Runs with PET-MAD-S 1.6 in UPET were made to find the strain along [001] under uniaxial stress at which Mg2Zn3O5 (I-4m2) had a transverse strain of 0.625 %, within 0.060 %. The workflow allowed runs at -1.5, -0.75, +0.75 and +1.5 % and at no other settings.

At -0.75 %, the first run gave 0.282 %.

The run left the value too low. As a crystal that is stretched in one direction usually shrinks across it, the setting was moved to -1.5 %, and the result was 0.607 %. The tolerance was met at this point, and the search ended.